Target: an in-plane stress of 4.247 GPa for Fe3CoNi4Pd4 (Pmm2), within 0.500 GPa. Setting varied: biaxial strain in the (001) plane. Method: PBEsol in the unnamed plane-wave code. Values are available at -1.6, -0.8, +0.8 and +1.6 %. Other settings have no entries.

At -0.8 %, the first run gives -2.550 GPa. The value so far is too low. Since more stretching needs more tensile stress, the next run uses +0.8 %. It gives 2.216 GPa. By a straight line through the last two points, the target lies at about +1.48 %. Nearest setting: +1.6 %. Result: 4.058 GPa. This is within the tolerance. The search ends here.